### Finding the pressure that gives Sb2TeS2 (I4/mmm) the wanted density

This part looks for the pressure that gives Sb2TeS2 (I4/mmm) a density of 6.01 g/cm³, within 0.03 g/cm³. All runs use r2SCAN in VASP. The workflow supports runs at 0, 1.5, 3, 4.5 and 6 GPa and at no other settings.

The first run, at 0 GPa, gives 5.63 g/cm³. The value so far is too low. Since pressure raises the density, the next setting to try is 3 GPa, which gave 5.93 g/cm³. Following a straight line through the last two runs, the target falls at about 3.8 GPa. So the next run is at 4.5 GPa, the nearest available setting, giving 6.06 g/cm³. No available setting meets the target. The neighbouring settings 3 GPa and 4.5 GPa bracket 6.01 g/cm³, yet both miss the tolerance. Of the two, 4.5 GPa comes closest at 6.06 g/cm³, and linear interpolation puts the target at about 3.9 GPa.

For reference, here are all the runs described above, in the order we made them.

<table>
<tr><th>pressure (GPa)</th><th>density (g/cm³)</th></tr>
<tr><td>0</td><td>5.63</td></tr>
<tr><td>3</td><td>5.93</td></tr>
<tr><td>4.5</td><td>6.06</td></tr>
</table>